A target lattice parameter a among crystals of space group P4/mmm that contain carbon

Out of 9 crystals of space group P4/mmm that contain carbon, one with a lattice parameter a of 3.234 Å is sought, within 0.005 Å. Each candidate is calculated in turn with LAK in VASP.

For each candidate, the mean atomic mass is already available:

```
candidate,mean atomic mass (u)
HfTaC2,95.9
Nb2CN,53.0
TiTaCN,63.7
TiNbCN,41.7
TiTaC2,63.2
TaNbC2,74.5
ZrHfC2,73.4
TaNbCN,75.0
TiVCN,31.2
```

For crystals of space group P4/mmm that contain carbon, earlier results show that the lattice parameter a is mostly larger where the mean atomic mass is higher. This helps in choosing which candidate to try.

1. The search starts with TiTaC2, which gives 3.136 Å.
2. Too low. The search moves to a higher mean atomic mass and takes TaNbC2 (74.5 u). Its result is 3.184 Å.
3. The result is below the target. A crystal with a higher mean atomic mass is next, TaNbCN at 75.0 u, and it gives 3.169 Å.
4. The result for TaNbCN moved away from the target, against the rule of thumb. So the mean atomic mass is not all that counts. The search goes on. Since the value is too low, HfTaC2 is chosen next for its higher mean atomic mass, 95.9 u. It gives 3.233 Å.

This crystal meets the target, which ends the search after four runs.